Problem: which of 8 crystals that contain oxygen has a Debye temperature of 435.2 K, within 10.0 K? The Debye temperature is calculated for one candidate at a time with AM05+U in VASP. For every candidate, the mean atomic mass is known in advance:

```
candidate           mean atomic mass (u)
ScGaCu2O4 (P-3m1)                  38.22
Sr3NiO4 (Pm-3m)                    48.19
BaSrTiSnO6 (F-43m)                 48.75
SnO2 (P4_2/mnm)                    50.24
GeO2 (P4_2/mnm)                    34.88
SiO2 (P4_2/mnm)                    20.03
TiO2 (P4_2/mnm)                    26.62
GaInCu2O4 (P-3m1)                  46.95
```

Here we rely on earlier results for crystals that contain oxygen, in which a higher mean atomic mass mostly goes together with a lower Debye temperature.

To start, we take TiO2, which gives 775.6 K. Too high, then. Next is ScGaCu2O4, whose mean atomic mass of 38.22 u is higher, and it yields 438.0 K. That result matches the target of 435.2 K, and the search stops after two runs.